The question: which of 12 crystals that contain vanadium has a maximum instantaneous d-shell moment of 1.87 μB, within 0.02 μB? The maximum instantaneous d-shell moment is calculated with PBEsol+DMFT in w2dynamics, one candidate at a time. The atomic positions and cells had already been relaxed with r2SCAN. The calculations assume a paramagnet at 600 K. For each candidate, earlier calculations provide the maximum lasting d-shell moment. These values are collected below.

```
candidate  structure  max. lasting moment of a d shell (μB)
V2InN       P6_3/mmc                                  0.302
TiV3Mn8        P-4m2                                  0.461
V4N5            I4/m                                  0.165
Ti3VO8          Immm                                  0.971
TaVAl6        P4/mmm                                  0.148
VGaNi2       Heusler                                  0.431
TiV3Co8        P-4m2                                  0.728
VIn3O6            R3                                  1.957
V8N         P4_2/mnm                                  0.237
VAl             Cmmm                                  0.270
TaV3C4         Pm-3m                                  0.135
Zr2Ta2VN5      P-6m2                                  0.127
```

We know something from earlier results. In crystals that contain vanadium, the maximum instantaneous d-shell moment is mostly larger when the maximum lasting d-shell moment is larger. The search uses this. We start with TiV3Co8. The result is 2.08 μB. Too high. The next choice is Zr2Ta2VN5, whose maximum lasting d-shell moment is smaller, at 0.127 μB. Its result is 1.70 μB. The linear estimate from the last two results is a maximum lasting d-shell moment of about 0.396 μB. Among the remaining candidates, VGaNi2 is nearest, with 0.431 μB. The result is 1.93 μB. Linear estimate from the last two results: maximum lasting d-shell moment about 0.352 μB. Closest remaining candidate V2InN (0.302 μB) gives 1.87 μB. This is the crystal we wanted. No further candidates are needed.